This search looks for the biaxial strain in the (001) plane giving Ti3Nb2C2N3 (Imm2) a density of 6.57 g/cm³, with a tolerance of 0.01 g/cm³. Each run is an r2SCAN calculation in VASP. We can run at -2.25, -1.5, -0.75 and 0 % and at no other settings.

The first run, at 0 %, gives 6.39 g/cm³.

Because stretching a crystal usually lowers its density, and the current value is too low, -0.75 % is the setting to try next. It gives 6.45 g/cm³.

The last two runs, joined by a straight line, point to roughly -2.25 %. Running at -2.25 %, the nearest available, gives 6.57 g/cm³.

That is within the tolerance of the target, so the search stops here after three runs.

Summary of the runs, in chronological order:

```json
[
  {"strain (%)": 0, "density (g/cm³)": 6.39},
  {"strain (%)": -0.75, "density (g/cm³)": 6.45},
  {"strain (%)": -2.25, "density (g/cm³)": 6.57}
]
```